Calculations with PBEsol in FLEUR MaX-R8.1 determine the biaxial strain in its plane that brings the band gap of WS2 (single layer) to 1.33 eV within 0.02 eV. Structures were relaxed beforehand with PBE. Calculations can be run at 0, +0.5, +1 and +2 % and at no other settings.

At +0.5 %: 1.71 eV. Too high. One run does not show which way to go, so a second run at 0 %: 1.80 eV.

Wrong direction. Next +1 %, on the other side: 1.58 eV. A straight line through the last two results points to about +2.14 %. The nearest setting, +2 %, gives 1.34 eV. The search is complete after four runs, as this result lies within tolerance.